**Screening of films that contain indium by ionisation energy**

The aim was to find which of 11 films that contain indium had an ionisation energy of 5.3 eV, within 0.1 eV. The ionisation energy was calculated with HSEsol in the unnamed code for one candidate at a time. Structural relaxation had been carried out separately, with PBEsol, prior to these calculations.

Earlier calculations had already provided the band gap for each candidate, as shown below.

```
candidate	crystal structure	film	band gap (eV)
Al2GaInN4(100)	I-4	9.1 Å	1.137
InAlN2(11-20)	R-3m	6.2 Å	0.356
Ga2In3As2P3(11-20)	R3m	8.2 Å	1.749
Al3InSb3As(11-20)	R3m	17.3 Å	0.901
InAgO2(11-20)	R-3m	9.8 Å	1.659
AlInCu2O4(10-10)	P-3m1	13.3 Å	1.612
Ga2InAs3(100)	Imm2	4.1 Å	2.181
InN(10-10)	wurtzite	12.3 Å	0.871
Sc4InN5(100)	C2/m	18.4 Å	0.494
GaIn2Sb2As(010)	Imm2	13.3 Å	0.553
YSc2In2N5(100)	C2/m	18.7 Å	0.248
```

Earlier work on films that contain indium had shown a general tendency for a larger band gap to accompany a higher ionisation energy, and the search followed this tendency. Starting with InAlN2(11-20), the calculation gave 5.0 eV. Being too low, the result led to the choice of GaIn2Sb2As(010), a crystal with a larger band gap of 0.553 eV, which yielded 4.8 eV. The value for GaIn2Sb2As(010) departed from the target rather than approaching it, indicating that factors other than the band gap were involved. As the value fell short of the target, the next candidate was Al2GaInN4(100), whose band gap was larger at 1.137 eV. The result was 5.3 eV. The value agreed with the target of 5.3 eV, so this crystal was taken as the one sought.